# Search over biaxial strain in the (0001) plane for a chosen volume per atom in Zr2HfCrN4 (R3m)

At which biaxial strain in the (0001) plane does the volume per atom of Zr2HfCrN4 (R3m) come to 11.216 Å³, within 0.020 Å³? Calculations with SevenNet-l3i5 in SevenNet are used to answer this. Calculations are available only at the following settings: -2, -1, 0, +1 and +2 %.

The first run, at 0 %, gives 11.294 Å³. It is known that stretching a crystal usually gives it more volume. With the current value too high, the next run therefore uses −1 % and returns 11.206 Å³. The result agrees with the target of 11.216 Å³ within the tolerance, so the search stops here. Between the runs, interpolation puts exactly 11.216 Å³ at about −0.89 %.